### Search over biaxial strain in the (100) plane for a target density of ScAlInN3 (C2/m)

This search looked for the biaxial strain in the (100) plane that brought the density of ScAlInN3 (C2/m) to 5.725 g/cm³, within 0.010 g/cm³, using SevenNet-l3i5 calculations in SevenNet. The settings open to the runs were limited to -3.6, -2.4, -1.2 and 0 %.

The first run, at 0 %, gave 5.652 g/cm³. The last value was too low. The next setting, -2.4 %, was taken from the side indicated by the fact that stretching a crystal usually lowers its density, and the run gave 5.803 g/cm³.

A straight line through the last two runs reached the target at about -1.2 %. The nearest available setting was -1.2 %, which gave 5.728 g/cm³. That value was close enough to 5.725 g/cm³, and the search stopped there, having taken three runs.